I search 13 crystals that contain sulfur for a maximum zone-centre phonon frequency without LO shift of 608.24 cm⁻¹, within 8.00 cm⁻¹. Each candidate gets its own r2SCAN+rVV10 calculation in the unnamed code. We already have the mean nearest-neighbour distance for every candidate from earlier calculations. They are:

| candidate | mean nearest-neighbour distance (Å) |
|---|---|
| TiSnS4 (P-3m1) | 2.497 |
| Al4TeSe2S (P3m1) | 2.471 |
| PbS (rock salt) | 2.971 |
| Hf3NbS8 (P-3m1) | 2.508 |
| Nb2SnS6 (P-3m1) | 2.506 |
| Ge2SeS (Pmn2_1) | 2.479 |
| PbAs2Te2S2 (R-3m) | 2.800 |
| GaIn3Se3S (Pm) | 2.522 |
| NbWS4 (P-6m2) | 2.440 |
| WMoTeS3 (P2_1/m) | 2.453 |
| SiS2 (P2_1/c) | 2.131 |
| Hf2TeSe2S (P3m1) | 2.662 |
| W4Te3Se3S2 (P3m1) | 2.559 |

For crystals that contain sulfur, earlier results show the maximum zone-centre phonon frequency without LO shift mostly falling as the mean nearest-neighbour distance rises. I use this to pick the next candidate. For W4Te3Se3S2, the first candidate, the maximum zone-centre phonon frequency without LO shift comes out at 402.51 cm⁻¹. The value is too low. Next is SiS2, with a smaller mean nearest-neighbour distance of 2.131 Å, and it gives 603.05 cm⁻¹. This meets the target 608.24 cm⁻¹ within the tolerance, and the search ends with this crystal.